Goal: a volume per atom of 13.67 Å³ for WSi2 (P6_222), within 0.04 Å³, set by biaxial strain in the (11-20) plane. All runs are r2SCAN+rVV10 calculations in VASP. Calculations can be set up at -2, -1, 0, +1 and +2 % and at no other settings.

Run 1 is at +1 %: 13.47 Å³. The current value is too low, and stretching a crystal usually gives it more volume. The search therefore moves to +2 %. The result there is 13.67 Å³. This is close enough to 13.67 Å³. The search is complete.